The mean nearest-neighbour distance of CaAgAs (P-62m) was to be brought to 2.7344 Å, within 0.0040 Å, by choice of the share of As replaced by P. The runs used MACE-MPA-0+D3(BJ) in MACE 0.3.16. Runs were possible only at the following settings: 0, 33.3, 66.7 and 100 %.

The run at 0 % came first and gave 2.8163 Å.

After the first run at an extreme setting gave a value that was too high, the search was limited to settings on one side. The result for 33.3 % was 2.7885 Å.

A straight line through the last two runs reached the target at about 98 %. The nearest setting available, 100 %, gave 2.7332 Å.

With this the target was reached within the tolerance. The search took three runs in total.